Calculations with r2SCAN, performed in VASP, are used to locate the share of Zn replaced by Cd at which MgZn3O4 (Cmc2_1) has a lattice parameter b of 11.243 Å, within 0.060 Å. Calculations are available only at the following settings: 0, 16.7, 66.7, 83.3 and 100 %.

Starting at 83.3 % gives a value of 12.157 Å.

This is too high, and a single run does not show which way to go, so a second run is made at 16.7 %. It gives 11.416 Å.

On a linear estimate from the last two runs, the target lies near 1 %. The nearest setting on offer is 0 %, with a result of 11.237 Å.

The value is acceptably close to 11.243 Å, and no further runs are required.